The aim is to find, among 11 crystals that contain sulfur, one with a mean nearest-neighbour distance of 2.71 Å, to within 0.02 Å. The mean nearest-neighbour distance is calculated with PET-OMat-S in UPET 0.3.1, one candidate at a time. The mean atomic mass of each candidate is already known and is listed below.

| candidate | structure | mean atomic mass (u) |
|---|---|---|
| CaCu2S2 | I4/mmm | 46 |
| SiGeSn2S8 | C2 | 50 |
| Sn7Te3Se3S | Cm | 106 |
| Hg4SeS3 | Amm2 | 122 |
| ZnIn2Se2S2 | Cmm2 | 74 |
| ZnSbS | Pnma | 73 |
| PtSn3Se2S6 | R-3m | 75 |
| Ge2SnTe2S | Cm | 92 |
| Sn3PbSe3S | P4/mmm | 104 |
| Pt3S4 | Fd-3m | 102 |
| CuBiS2 | R3m | 84 |

Earlier results for crystals that contain sulfur show that those with a higher mean atomic mass mostly have a larger mean nearest-neighbour distance, which guides the choice. First comes ZnSbS. Its mean nearest-neighbour distance is 2.49 Å. As the value is below the target, Ge2SnTe2S is chosen next for its higher mean atomic mass of 92 u. It yields 2.71 Å. The search ends with this crystal, which meets the target after two runs.